The target is a volume per atom of 16.47 Å³ for CuS (P4_2/mmc), with a tolerance of 0.20 Å³. The setting to be varied is the pressure. All runs use PBE in VASP. The choice of setting is limited. A run can be made at 0, 5, 10 and 20 GPa only.

At 0 GPa, the starting point, the value is 18.36 Å³. So far the result is too high. It is known that pressure lowers the volume per atom. The search therefore moves to 5 GPa. The value there is 17.26 Å³.

A straight line through the last two runs reaches the target at about 8.6 GPa. The nearest available setting is 10 GPa. It gives 16.42 Å³. That value falls within the tolerance, and the search stops here.